### Finding the pressure that gives Os (hcp) a chosen mean nearest-neighbour distance

For Os (hcp), the mean nearest-neighbour distance should reach 2.6794 Å, give or take 0.0006 Å. The setting varied is the pressure, and each run uses PBE in GPAW 26.7.0. Runs are available only at the following settings: 0, 2, 4 and 6 GPa.

At 6 GPa, the starting point, the result is 2.6756 Å. Going to 4 GPa is the natural next step, because the value is too low and pressure usually brings the atoms closer together. The run at 4 GPa gives 2.6797 Å. This is close enough to 2.6794 Å, so no further runs are needed.